Finding the pressure that gives BaMg2Sb2 (P-3m1) the wanted isotopically pure lattice thermal conductivity at 300 K

Using UPET 0.3.1 with PET-OMat-S, I searched for the pressure at which the isotopically pure lattice thermal conductivity at 300 K of BaMg2Sb2 (P-3m1) comes to 8.0 W/(m K), within 0.2 W/(m K). For this check, the available settings are 0, 1.5, 3 and 4.5 GPa, so the answer has to come from one of those.

At 0 GPa the result is 4.5 W/(m K). The value from the first run is too low, and that run used the end setting of the range. So the only settings worth trying are on the opposite side. With 3 GPa the result is 7.1 W/(m K). A linear estimate gives about 4.0 GPa. The closest available setting is 4.5 GPa, with 8.0 W/(m K). Good enough. The search ends here, after three runs in total.